## On the biaxial strain in the (0001) plane required for a prescribed band gap of SrGaSiH (P3m1)

We determine the biaxial strain in the (0001) plane at which the band gap of SrGaSiH (P3m1) reaches 0.354 eV to within 0.008 eV, using PBE calculations performed with VASP. Structural relaxation preceded the present calculations and was carried out with PBEsol. The set of settings at which runs were possible comprises 0, +1.2, +2.4 and +3.6 % and no others.

We begin at +1.2 %, which gives 0.282 eV. This value is too low, and since a single run does not indicate the direction of change, a second run is made at +3.6 %. It gives 0.206 eV.

The straight line through the preceding two runs meets the target at roughly -1.1 %. At the nearest available setting, 0 %, the result is 0.357 eV. The result agrees with the target of 0.354 eV within the tolerance, which concludes the search.